### Picking a crystal by shear modulus from crystals of space group P4/mmm that contain nitrogen

I look among 12 crystals of space group P4/mmm that contain nitrogen for one with a shear modulus of 110.9 GPa, to within 6.0 GPa. Each candidate is calculated in turn with PBE in Quantum ESPRESSO. Table of formation energy for the candidates, taken from earlier calculations:

```
candidate  formation energy (eV/atom)
ScAlN2                          -1.41
ScInN2                          -0.74
ScGaN2                          -0.89
ScBN2                            0.09
YSc2InN4                        -1.24
SrCa2SbN                        -1.03
Li2PbAsN                        -0.04
K2CaIN                          -0.55
Zr2CN                           -1.39
YScN2                           -1.74
YSc2GaN4                        -1.30
TiTaCN                          -1.08
```

In earlier results for crystals of space group P4/mmm that contain nitrogen, formation energies and shear moduli mostly move in opposite directions, a higher formation energy with a lower shear modulus. That guides which candidate I try.

1. First candidate: ScAlN2. Its shear modulus comes out as 168.4 GPa.
2. Too high. I switch to a higher formation energy, choosing ScGaN2 at -0.89 eV/atom: 128.7 GPa.
3. Taking the last two results as a straight line, the target lies at a formation energy near -0.66 eV/atom, so I calculate ScInN2 (-0.74 eV/atom) next: 109.8 GPa.

This is the crystal I was looking for, and the search ends after three runs.